**Searching films with (010) faces for a chosen ionisation energy**

Here are 9 films with (010) faces. We want one whose ionisation energy comes to 7.2 eV, within 0.1 eV. Candidates are calculated one after another with PBE in VASP. Previous work has computed the mean nearest-neighbour distance for each candidate. The table collects these values.

| candidate | crystal structure | film | mean nearest-neighbour distance (Å) |
|---|---|---|---|
| SnS(010) | Pnma | 8.1 Å | 2.5633 |
| AlIn4SbP4(010) | Cm | 6.3 Å | 2.5181 |
| Al2GaP3(010) | Cc | 11.7 Å | 2.3582 |
| ZnCdHg2S4(010) | Cm | 8.2 Å | 2.4182 |
| AlGa2P2N(010) | – | 7 Å, P at the surface | 2.0483 |
| NbBiO4(010) | P2/c | 17.2 Å | 1.9869 |
| PbCO3(010) | Pnma | 5.2 Å | 1.5131 |
| LuTaO4(010) | C2/c | 10.9 Å | 1.9408 |
| Pb2O3(010) | P2_1/c | 8.6 Å | 2.1712 |

In earlier results for films with (010) faces, those with a larger mean nearest-neighbour distance mostly had a lower ionisation energy. This rule shapes which candidate comes next. The first candidate is AlIn4SbP4(010). Its ionisation energy comes out at 5.2 eV. That is too low, so the next candidate should have a smaller mean nearest-neighbour distance. The choice is LuTaO4(010), whose mean nearest-neighbour distance is 1.9408 Å. It gives 7.2 eV. It lies within the tolerance, so this is the crystal that was sought. The search took two runs.